**Setting the biaxial strain in the (001) plane to match a wanted minimum direct gap for Al5GaN6 (Cm)**

The question here is at which biaxial strain in the (001) plane the minimum direct gap of Al5GaN6 (Cm) reaches 3.370 eV, within 0.020 eV. We answer it with PBE calculations in CP2K. Calculations are possible at -2, -1, 0, +1 and +2 %, and at no other settings.

Our first setting is 0 %, which gives 3.646 eV.

Too high so far. A second run at -1 % will show which direction to take, and it gives 3.727 eV.

We reverse the direction of the search and run at +2 %. There the value is 3.382 eV.

The result falls within the tolerance, which completes the search.